This search looked for an ionisation energy of 4.991 eV, within 0.100 eV, among 10 films with (001) faces. The ionisation energy was computed candidate by candidate with LAK in VASP 6.6.1. The calculations used structures relaxed beforehand with r2SCAN. The table below records the band gap of each candidate, taken from earlier calculations.

\begin{tabular}{lrrr}
\hline
candidate & crystal structure & film & band gap (eV) \\
\hline
TiO2(001) & Pnma & 18.0 Å & 3.198 \\
SrSnTe2(001) & – & 13 Å, Sn at the surface & 0.895 \\
PtSnSe(001) & P2\_13 & 9.5 Å & 0.692 \\
SnSe(001) & rock salt & 9.0 Å & 0.535 \\
Ge(001) & diamond & 8.5 Å, H-capped & 1.880 \\
KSbS2(001) & C2/c & 5.8 Å & 1.790 \\
Ge2SnO6(001) & C2/c & 10.6 Å & 1.917 \\
Sc2AlN3(001) & C2/m & 17.7 Å & 1.232 \\
Li4HN(001) & I4\_1/a & 7.4 Å & 0.930 \\
MgGeO3(001) & Pnma & 5.0 Å & 2.898 \\
\hline
\end{tabular}

Among films with (001) faces, a larger band gap had mostly gone with a higher ionisation energy in earlier results. The search used this as a guide, within films with (001) faces only.

The first calculation, for Li4HN(001), returned 2.470 eV. Below target, so the search moved to a larger band gap: MgGeO3(001) (2.898 eV) gave 6.519 eV. The last two results, joined by a straight line, pointed to a band gap of about 2.155 eV. Among the remaining crystals, Ge2SnO6(001) was closest at 1.917 eV, giving 7.530 eV. For Ge2SnO6(001), the value went the wrong way despite the rule of thumb. The band gap alone did not decide the outcome, and the search went on. Since the value exceeded the target, Sc2AlN3(001) was chosen for its smaller band gap of 1.232 eV. Its result was 3.809 eV. Since the value fell short of the target, Ge(001) was chosen for its larger band gap of 1.880 eV. Its result was 4.966 eV. This was the crystal sought, and the search for 4.991 eV ended after five runs.